### Finding a crystal with the wanted formation energy among crystals that contain gallium

Out of 13 crystals that contain gallium, I wanted one whose formation energy came to -0.350 eV/atom within 0.040 eV/atom. I ran rev-vdW-DF2 calculations in CP2K, one candidate after another.

For each candidate, the mean nearest-neighbour distance from earlier calculations is shown in the table.

| candidate | mean nearest-neighbour distance (Å) |
|---|---|
| Ga3AuAs2Se2 (P-4m2) | 2.506 |
| AlGa2Sb2As (C222_1) | 2.575 |
| GaGe2SbTe5 (P3m1) | 2.961 |
| Ga3GeSbSe7 (P3m1) | 2.671 |
| GaInSbAs (R3m) | 2.657 |
| Li2Ga2SeS3 (C2) | 2.355 |
| Li2Ga2Se3S (C2) | 2.397 |
| Ga2InN3 (Imm2) | 2.002 |
| GaAuS2 (I-42d) | 2.372 |
| Sc2Al2GaN5 (C2/m) | 2.078 |
| GaIn3Sb4 (P-43m) | 2.784 |
| Sc3GaC (Pm-3m) | 2.412 |
| ScGaN2 (P3m1) | 2.008 |

Among crystals that contain gallium, earlier results showed mean nearest-neighbour distance and formation energy mostly rising together: a larger mean nearest-neighbour distance usually meant a higher formation energy. This guided the choice.

1. The first candidate was GaAuS2, and its formation energy came out as -0.433 eV/atom.
2. Since the value was too low, I went for Sc3GaC, with a larger mean nearest-neighbour distance of 2.412 Å. It came out at -0.745 eV/atom.
3. The step to Sc3GaC led away from the target, against expectation, so the mean nearest-neighbour distance did not tell the whole story. The search continued. Since the value was too low, I went for Ga3GeSbSe7, with a larger mean nearest-neighbour distance of 2.671 Å. It came out at -0.367 eV/atom.

With this crystal inside the tolerance, the search was complete after three runs.